**Search for a target volume per atom among crystals of space group P4/mmm that contain nickel**

The aim was to find which of 17 crystals of space group P4/mmm that contain nickel has a volume per atom of 12.289 Å³, within 0.100 Å³. Candidates were calculated one after another using PET-OMat-S in UPET. For all candidates, the mean atomic mass is known in advance, as listed below.

| candidate | mean atomic mass (u) |
|---|---|
| MnFeCo2Ni2Pt2 | 92.02 |
| MnNi5Ir6 | 125.14 |
| HfNiSi2 | 73.34 |
| Ni3PtMo4 | 94.37 |
| Mn2GaNiN | 50.46 |
| CoNiSi4 | 38.33 |
| Mn9Ni2Pt | 67.24 |
| GaCo2NiN | 52.06 |
| Al4Ni2AgIr | 65.68 |
| Mn6FeNi7 | 56.88 |
| NiRu | 79.88 |
| MnFeNi4Pd2 | 69.80 |
| Ni2CN | 35.85 |
| Al2NiRh | 53.89 |
| Al5Ni4Pt | 56.48 |
| CoNi2PtMo4 | 94.40 |
| Fe2Ni3Ru | 64.81 |

Among crystals of space group P4/mmm that contain nickel, a higher mean atomic mass mostly goes with a larger volume per atom, according to earlier results. We use this to guide the search.

The first candidate was Mn2GaNiN, with a volume per atom of 10.970 Å³. Since the value was below the target, we chose a crystal with a higher mean atomic mass. The choice was HfNiSi2, at 73.34 u, which gave 14.337 Å³. A straight line through the last two results puts the target at a mean atomic mass of about 59.42 u. Of the remaining candidates, Mn6FeNi7 comes nearest, at 56.88 u, and it gave 12.221 Å³. It is therefore the crystal that was looked for. The search required three runs.